## Selecting from zirconium-doped crystals by maximum gap near the Fermi level

This search aims to identify, among 11 zirconium-doped crystals, one whose maximum gap near the Fermi level equals 3.75 eV within 0.20 eV. The maximum gap near the Fermi level of each candidate is computed individually with r2SCAN in VASP 6.6.1.

The table below lists the distance to the site's neighbours of each candidate, as obtained in earlier calculations.

```
candidate  crystal structure                      defect  mean distance to neighbours (Å)
YAlO3                    R32  Zr-doped, cell of 40 atoms                           2.1779
TiGeO4                I4_1/a  Zr-doped, cell of 24 atoms                           2.1869
YScAlN3                   Cm  Zr-doped, cell of 24 atoms                           2.2591
Hf2CN4                 P-3m1  Zr-doped, cell of 28 atoms                           2.1170
MgScSe2I               I-4m2  Zr-doped, cell of 25 atoms                           2.6050
Cs2NaYF6               Fm-3m  Zr-doped, cell of 40 atoms                           2.1336
YTaO4                   C2/c  Zr-doped, cell of 24 atoms                           2.2466
Hf2SiSnO8              I-4m2  Zr-doped, cell of 24 atoms                           2.0636
LaTiNO2           I2_12_12_1  Zr-doped, cell of 30 atoms                           2.1714
YScF6                  Fm-3m  Zr-doped, cell of 32 atoms                           2.1025
YClO                  P4/nmm  Zr-doped, cell of 24 atoms                           2.1192
```

Earlier results for zirconium-doped crystals show that those with a larger distance to the site's neighbours mostly have a smaller maximum gap near the Fermi level. This guides the choice of candidates. The first candidate is Zr-doped TiGeO4, with a calculated maximum gap near the Fermi level of 3.04 eV. Because the result lies below the target, the choice falls on a crystal with a smaller distance to the site's neighbours, namely Zr-doped Cs2NaYF6 (2.1336 Å). The calculated value is 7.36 eV. On a linear estimate from the last two results, the target corresponds to a distance to the site's neighbours of about 2.1781 Å. The nearest remaining candidate is Zr-doped YAlO3, with 2.1779 Å. It gives 3.61 eV. This crystal is therefore the one sought, and the search ends here.